Finding a wanted Young's modulus among crystals of three elements

Among 12 crystals of three elements, we look for a Young's modulus of 144 GPa, with a tolerance of 10 GPa. The Young's modulus is calculated with PET-OMat-S in UPET, one crystal after another. The table below lists the volume per atom of each candidate, taken from earlier calculations.

\begin{tabular}{lrr}
\hline
candidate & structure & volume per atom (Å³) \\
\hline
Nb7MoN8 & P2/m & 10.98 \\
Zr4CN3 & C2/m & 12.37 \\
SnPb2Se3 & P-3m1 & 29.27 \\
CrPbO2 & P4/mmm & 14.99 \\
MgSnN2 & P3m1 & 14.46 \\
CoNi2Cu & P3m1 & 11.05 \\
GeSn3C2 & Imm2 & 20.15 \\
HfMoN & Pm & 13.65 \\
Fe3NiPt2 & C2/m & 13.18 \\
CoRhRu & I4mm & 12.86 \\
La3AlGe & Pm-3m & 37.53 \\
LiRuP & P-62m & 12.75 \\
\hline
\end{tabular}

Among crystals of three elements, a larger volume per atom has in earlier results mostly gone with a lower Young's modulus, and we use this to pick the next candidate. For HfMoN, the first candidate, the Young's modulus is 295 GPa. We need a lower value, so we choose SnPb2Se3 with its larger volume per atom of 29.27 Å³. It gives 59 GPa. Since the value is too low, we move to GeSn3C2, which has a smaller volume per atom (20.15 Å³). The result is 118 GPa. Linear estimation from the last two results points to a volume per atom of about 16.13 Å³. Next is CrPbO2, closest at 14.99 Å³, giving 107 GPa. This goes against the rule of thumb, since CrPbO2 moved away from the target. The volume per atom is clearly not the only factor, and the search goes on. We need a higher value, so we choose MgSnN2 with its smaller volume per atom of 14.46 Å³. It gives 151 GPa. So this is the crystal that matches the target of 144 GPa, and the search ends.